The goal is the thickness of a film with (100) faces that brings the electron affinity of Ga5As2P3 (C2) to 3.388 eV, within 0.050 eV. We calculate with HSE06@PBE in GPAW 26.7.0. A prior relaxation with r2SCAN provides the crystal structures for these calculations. The data set contains runs at 4.4, 8.7, 13.1 and 17.5 Å only.

We start at 4.4 Å and obtain 4.545 eV.

A value that is too high at the outermost setting leaves only one direction open. The search therefore tries 13.1 Å next and obtains 3.530 eV.

We keep the direction and extend the step to 17.5 Å, which returns 3.413 eV.

With this result inside the tolerance, the search is complete.